Sought: one of 12 crystals that contain selenium with an effective electron mass of 0.489 mₑ, within 0.040 mₑ. Candidates are calculated one at a time with rVV10 in the unnamed code. Values of the minimum direct gap, taken from earlier calculations, are listed for all candidates.

| candidate | minimum direct gap (eV) |
|---|---|
| ZnPbSe2 (P3m1) | 1.164 |
| Ga4Se3S (Cm) | 0.524 |
| MoTeSe (P6_3mc) | 1.136 |
| WMo3Se8 (P-6m2) | 1.200 |
| WMo3Te4Se4 (Imm2) | 0.929 |
| SeC2S2N2 (Pnma) | 2.034 |
| Sc2TeSe2 (R3m) | 1.067 |
| H8Se3C16 (P2_12_12_1) | 2.584 |
| Se2C (Pnma) | 1.925 |
| ZnPbSe2 (P6_3mc) | 0.893 |
| AlGa2In3Se3S3 (Cm) | 0.389 |
| Al2TeSe (R3m) | 0.950 |

Earlier results for crystals that contain selenium show that a larger minimum direct gap mostly goes with a larger effective electron mass. This guides the choice of candidates.

1. For ZnPbSe2 (P6_3mc), the first candidate, the effective electron mass is 0.247 mₑ.
2. The value lies below the target, so Sc2TeSe2 is chosen for its larger minimum direct gap, 1.067 eV. It yields 0.501 mₑ.

This is within the tolerance, and the search stops at this crystal after two runs.